We search 13 crystals that contain silicon for one whose longitudinal speed of sound equals 6.87 km/s within 0.10 km/s. Each candidate in turn gets a calculation with HSE06 in the unnamed plane-wave code. For each candidate, the volume per atom is already known from earlier calculations:

| candidate | structure | volume per atom (Å³) |
|---|---|---|
| Si3Ge2SnN8 | Pm | 11.9 |
| WSiGe | I4mm | 14.1 |
| Ti2TaSi2 | P4/mbm | 15.1 |
| NaCdAgSiS4 | I-4 | 23.3 |
| VMoSi4 | C2/m | 12.9 |
| W2SiGe3 | Amm2 | 14.5 |
| NiSi2 | fluorite | 13.0 |
| CaSiO3 | cubic perovskite | 9.1 |
| MgCu2SiSe2S2 | Fmm2 | 20.5 |
| SiGe4SnN8 | Pm | 12.6 |
| NiPtSi2 | Pmn2_1 | 13.5 |
| HfTa2SiC4 | P3m1 | 13.5 |
| Zr4Si3Ge5 | Cm | 17.5 |

Among crystals that contain silicon, a larger volume per atom mostly goes with a lower longitudinal speed of sound, as earlier results show. The search uses this to choose its candidates.

Starting with WSiGe, we find a longitudinal speed of sound of 6.52 km/s.

Since the value is too low, we choose HfTa2SiC4, with a smaller volume per atom of 13.5 Å³. The calculation gives 5.49 km/s.

HfTa2SiC4 does not follow the rule of thumb: its result lies further from the target, so more than the volume per atom matters. A smaller volume per atom should raise the value, so we try CaSiO3 (9.1 Å³) and find 10.52 km/s.

From a straight line through the last two results, the target corresponds to a volume per atom of about 12.3 Å³. Of the crystals left, SiGe4SnN8 (12.6 Å³) fits best and returns 7.24 km/s.

Joining the last two results by a straight line, we expect the target at a volume per atom of about 13.0 Å³. NiSi2, at 13.0 Å³, lies nearest and gives 6.87 km/s.

That matches the target of 6.87 km/s, and the search stops after five runs.